At which pressure does the density of KBe2BO3F2 (R32) reach 2.8 g/cm³, within 0.1 g/cm³? Calculations with r2SCAN in VASP answer this. The possible settings are 0, 5, 10, 15 and 20 GPa, and no others.

At 0 GPa, the starting value is 2.4 g/cm³. The value so far is too low. Since pressure raises the density, the next setting is 10 GPa, which gives 3.2 g/cm³. A straight line through the last two runs reaches the target near 5.0 GPa. The nearest available setting, 5 GPa, gives 2.9 g/cm³. The result is within tolerance, which ends the search after three runs.